# Tuning the volume per atom of Ba2LaTaO6 (R-3) by biaxial strain in the (0001) plane

Calculations with PET-OMat-S in UPET are used to determine the biaxial strain in the (0001) plane at which Ba2LaTaO6 (R-3) has a volume per atom of 16.941 Å³, within 0.030 Å³. Calculations are available only at -2, -1, 0, +1 and +2 %, so the question can be answered only for these settings.

Starting at +1 %, the calculation returns 16.753 Å³. It is known that stretching a crystal usually gives it more volume. With the current value too low, the search therefore continues at +2 %, where the result is 16.951 Å³.

With this value inside the tolerance, no further runs are needed. From interpolation between the runs, a value of exactly 16.941 Å³ is expected at about +1.95 %.